**Searching crystals of space group R3c for a target density**

Search over 14 crystals of space group R3c. Target density: 7.06 g/cm³ within 0.20 g/cm³. Each candidate is a separate WC calculation in SIESTA. Each candidate's mean atomic mass is known in advance:

\begin{tabular}{lr}
\hline
candidate & mean atomic mass (u) \\
\hline
MnRuO3 & 40.80 \\
NaNbO3 & 32.78 \\
BiFeO3 & 62.56 \\
ZnSiTe3 & 95.25 \\
AlInS3 & 47.60 \\
AlBiO3 & 56.79 \\
ScBiO3 & 60.39 \\
AlGaO3 & 28.94 \\
Ag3PO3 & 57.51 \\
ZnSiS3 & 37.93 \\
LiTaO3 & 47.18 \\
LiNbO3 & 29.57 \\
GaInO3 & 46.51 \\
RuBiO3 & 71.61 \\
\hline
\end{tabular}

For crystals of space group R3c, earlier results link mean atomic mass and density. A higher mean atomic mass mostly means a higher density. The next candidate is chosen on that basis.

The first candidate is LiTaO3. Its density comes out as 7.43 g/cm³. Too high. So the next pick has a lower mean atomic mass. GaInO3, with 46.51 u, gives 6.88 g/cm³. This is the crystal that was looked for. The search ends here.